### Finding the biaxial strain in the (10-10) plane at which Ti3TaAl2C2 (P3m1) reaches a target volume per atom

I looked for the biaxial strain in the (10-10) plane that brings the volume per atom of Ti3TaAl2C2 (P3m1) to 14.02 Å³, within 0.02 Å³, using PET-OMAD-S in UPET 0.3.1 and trying one setting after another. Runs are possible only at -0.75, 0, +0.75 and +1.5 %, so that is the set of settings to choose from.

The first run, at 0 %, gave 13.71 Å³. Since the value was too low and stretching a crystal usually gives it more volume, the sensible next step was +1.5 %. It gave 14.02 Å³. Since this lies within the tolerance, the search was complete after two runs.